The biaxial strain in the (110) plane at which Ba2ZrHfO6 (P4/mmm) reaches a target density

For Ba2ZrHfO6 (P4/mmm), the biaxial strain in the (110) plane is to be found at which the density comes to 7.368 g/cm³ ± 0.010 g/cm³. Each setting is calculated with PBEsol in VASP. The possible settings for a run are limited to -2.4, -1.6, -0.8 and 0 %, so the answer has to be found among these values.

Run 1 is made at -0.8 %. It gives 7.441 g/cm³. The value so far is too high. Since stretching a crystal usually lowers its density, the next run moves to 0 %, which gives 7.363 g/cm³. With this the target of 7.368 g/cm³ is met within the tolerance, and the search is complete. Interpolation between the calculated points suggests that 7.368 g/cm³ is met exactly at about -0.051 %.